Using GPAW with GLLB-SC, runs for AlGa2N3 (P3m1) at different values of biaxial strain in the (0001) plane are made until the minimum direct gap comes within 0.020 eV of 3.951 eV. The geometries used here come from an earlier relaxation with HSE06. Available settings for the runs: -2, -1, 0, +1 and +2 %, and no others.

Starting point 0 % yields 4.000 eV.

The value lies above the target. Since one run cannot tell which direction helps, a second is made at -1 %, with 4.063 eV.

Drawing a straight line through the two latest results puts the target at about +0.8 %, so +1 % is used as the nearest available setting. Result: 3.923 eV.

No setting meets the tolerance. 0 % and +1 % are neighbours and bracket 3.951 eV, yet both miss. The nearer one is +1 %, with 3.923 eV. Linear interpolation puts the target at roughly +0.6 %.